## The density of crystals that contain ruthenium: a screening study

To identify which of 11 crystals that contain ruthenium has a density of 9.11 g/cm³, within 0.30 g/cm³, candidates are calculated singly with PBEsol in VASP 6.6.1. The mean atomic mass of each candidate is already known and is listed below.

| candidate | structure | mean atomic mass (u) |
|---|---|---|
| Al3Ni2Ru | P4/mmm | 49.9 |
| Ta4Co4NiRu | P4/mmm | 111.9 |
| Ca2LaRuO6 | R-3 | 41.6 |
| Al3Pt2Ru | Cmmm | 95.4 |
| Co8NiRu | P3m1 | 63.1 |
| RuWO5 | Amm2 | 52.1 |
| TaAlCoRu | P4mm | 92.0 |
| Ta2NbRu3 | P4/mmm | 126.3 |
| TiRuCN | P6_3mc | 43.7 |
| Sr2LaRuO6 | R-3 | 51.1 |
| HfNbRu2N4 | P3m1 | 66.2 |

The choice of candidates follows a trend seen in earlier results for crystals that contain ruthenium, where a higher mean atomic mass mostly goes with a higher density.

First, Al3Ni2Ru is calculated. Its density is 6.74 g/cm³.

Too low. Moving to a higher mean atomic mass, the next candidate is HfNbRu2N4 (66.2 u), with a result of 9.04 g/cm³.

This crystal therefore meets the criterion, and the search stops after two runs.